# The strain along [1-100] under uniaxial stress that gives Sb2Te3 (R-3m) a chosen mean nearest-neighbour distance

The question here is at which strain along [1-100] under uniaxial stress the mean nearest-neighbour distance of Sb2Te3 (R-3m) reaches 3.024 Å, within 0.001 Å. It is answered with r2SCAN+rVV10 calculations in VASP 6.6.1. Calculations for this entry are available only at -1.6, -0.8, 0, +0.8 and +1.6 %.

At +0.8 %, the starting point, the calculation yields 3.039 Å. So far the result is too high. It is known that stretching a crystal usually moves its atoms apart, so -0.8 % is the natural next step, and it gives 3.031 Å. By a linear estimate from the last two runs, the target should lie near -2.20 %. Using the closest available setting, -1.6 %, gives 3.024 Å. This result lies within the tolerance, and the search ends.